Finding the strain along [1-100] under uniaxial stress that gives InGaZnO4 (R3m) a chosen transverse strain

At which strain along [1-100] under uniaxial stress does the transverse strain of InGaZnO4 (R3m) reach -0.489 %, within 0.050 %? Calculations with PBEsol in the unnamed code answer this. For this question the available settings are -1.5, -0.75, +0.75 and +1.5 %. No other values can be computed.

Starting at -1.5 %, the calculation gives 0.533 %. Here the value is too high, and a crystal that is stretched in one direction usually shrinks across it. This points to +0.75 % as the next setting, which yields -0.263 %.

The last two results, joined by a straight line, reach the target at about +1.39 %. A run at +1.5 %, the nearest setting, gives -0.522 %. Since this falls within the tolerance, the search is complete after three runs.